Among 9 crystals of space group C2/m, we look for a formation energy of -0.551 eV/atom, within 0.070 eV/atom. The formation energy of each candidate is calculated in turn, with LDA in CP2K. The table below lists the mean nearest-neighbour distance of each candidate, taken from earlier calculations.

| candidate | mean nearest-neighbour distance (Å) |
|---|---|
| Al2Ni | 2.432 |
| Sc2AlN3 | 2.115 |
| CsYNi4As4 | 2.437 |
| Bi4INO4 | 2.338 |
| AlInCu2O4 | 1.877 |
| CaZnO2 | 2.064 |
| CrPSe3 | 2.351 |
| Y2Sc2InN5 | 2.264 |
| Bi4Te3Se3 | 2.939 |

We can use what is known about crystals of space group C2/m. In earlier results, those with a larger mean nearest-neighbour distance mostly had a higher formation energy, and we choose the next candidate accordingly.

The first candidate is AlInCu2O4, and its formation energy comes out as -1.754 eV/atom. Too low. We therefore choose Y2Sc2InN5, with a larger mean nearest-neighbour distance of 2.264 Å, and obtain -1.790 eV/atom. The result for Y2Sc2InN5 moved away from the target, against the rule of thumb. So mean nearest-neighbour distance is not all that counts, and we carry on with the search. We fell short, so next comes CsYNi4As4, whose mean nearest-neighbour distance of 2.437 Å is larger. Its result is -0.510 eV/atom. So CsYNi4As4 is the crystal we were looking for, with -0.510 eV/atom, found in three runs.